This entry tracks a search over biaxial strain in the (0001) plane for In4Sb2PN (R3m). The target is a density of 5.739 g/cm³ within 0.020 g/cm³, and each run uses LDA in SIESTA 5.4.2. Only -3, -1.5, 0, +1.5 and +3 % are available as settings for the runs.

Starting point 0 % yields 5.839 g/cm³. With the value too high and the fact that stretching a crystal usually lowers its density, +1.5 % is the next setting to run. It yields 5.728 g/cm³.

That is within tolerance, so the search stops here. Between the runs, interpolation places the exact target of 5.739 g/cm³ at about +1.35 %.